We look for the pressure that brings the density of C (diamond) to 3.526 g/cm³, within 0.006 g/cm³, using non-SCC DFTB calculations in DFTB+. We can compute the crystal only at 0, 4, 8 and 12 GPa.

At 0 GPa, the calculation returns 3.511 g/cm³.

The current value is too low. It is known that pressure raises the density, so the search shifts to 4 GPa and finds 3.539 g/cm³.

The search ends without a match. Settings 0 GPa and 4 GPa sit next to each other and their results enclose the target of 3.526 g/cm³, but each falls outside the tolerance. The best available is 4 GPa, giving 3.539 g/cm³. Interpolating linearly between the two puts the target at roughly 2.1 GPa.